This memo records a search for the pressure at which AlInP2 (R3m) has a density of 3.76 g/cm³, within 0.01 g/cm³, using PBEsol in VASP. The accessible settings are limited to 0, 0.5, 1 and 2 GPa.

A first calculation at 0 GPa returns 3.71 g/cm³. Pressure raises the density. With the value too low, this points to 0.5 GPa as the next setting. Result: 3.73 g/cm³.

A straight line through the last two runs reaches the target at about 1.25 GPa. The nearest available setting is 1 GPa, which gives 3.76 g/cm³. The target of 3.76 g/cm³ is met within tolerance, and the search stops here.